Which of 11 crystals that contain cobalt has a Young's modulus of 61.99 GPa, within 6.00 GPa? This was determined by calculating the Young's modulus of one candidate at a time in SevenNet with SevenNet-l3i5. Values of volume per atom known from earlier calculations are listed below for each candidate:

| candidate | volume per atom (Å³) |
|---|---|
| MnCoCu3Pd3 (Pmm2) | 13.65 |
| ZnAlFe2Co4 (P4/nmm) | 11.76 |
| MnCoBiSb3 (Pm) | 22.48 |
| Al4CoRhIr2 (P4/mmm) | 13.25 |
| FeCo3 (Cu3Au type) | 11.17 |
| Co2RuSi6 (P-3m1) | 13.45 |
| Mn3Co2Pt5 (P2/m) | 14.05 |
| NbCo2Ru (P4/mmm) | 13.23 |
| CoIrSi (P6_3/mmc) | 12.37 |
| MgCo6Si6 (P6/mmm) | 11.98 |
| Ti3Co8Mo (R3m) | 12.21 |

Since earlier results for crystals that contain cobalt show that a lower Young's modulus is mostly found together with a larger volume per atom, the candidates were chosen accordingly.

Starting with ZnAlFe2Co4, a value of 136.60 GPa is found. This is too high, so a crystal with a larger volume per atom is taken next: Mn3Co2Pt5, with a volume per atom of 14.05 Å³. It gives 192.30 GPa. Contrary to the rule of thumb, Mn3Co2Pt5 moved the result away from the target. Volume per atom alone does not decide the outcome, and the search goes on. As the result is above the target, MnCoBiSb3 was chosen next for its larger volume per atom (22.48 Å³). This gives 62.52 GPa. With the target of 61.99 GPa matched within tolerance, the search ends at this crystal after three runs.